### Crystals that contain carbon with a prescribed mean nearest-neighbour distance

Among 12 crystals that contain carbon, we look for one with a mean nearest-neighbour distance of 2.406 Å, to within 0.020 Å. Candidates are calculated one after another with PBEsol in GPAW 26.7.0.

The following table lists the mean atomic mass of the candidates, which is known beforehand.

```
candidate          mean atomic mass (u)
ScWC2 (P6_3/mmc)                   63.2
Ge3Sn5C4 (P3m1)                    71.6
Si6C5 (C2/m)                       20.8
GeSiC2 (P-4m2)                     31.2
Ge2SnPb3C2 (Pmm2)                 113.7
Ag2Pb2TeC (P-6m2)                 128.3
LiInB2C2 (P-3m1)                   27.9
ZrVSiC (R3m)                       45.6
Hf4TaNb2C7 (Cm)                    83.2
Ge2Sn3C3 (Cmm2)                    67.2
TiNbC2 (R-3m)                      41.2
HfSiC2 (Pmm2)                      57.6
```

The choice is guided by earlier results for crystals that contain carbon: in these, a higher mean atomic mass mostly comes with a larger mean nearest-neighbour distance.

The first candidate is ScWC2. Its mean nearest-neighbour distance comes out at 2.191 Å.

To raise the result, Ge2SnPb3C2 is taken next, with a higher mean atomic mass of 113.7 u. It gives 2.399 Å.

This crystal meets the target 2.406 Å within the tolerance, so it is the one sought. The search ends after two runs.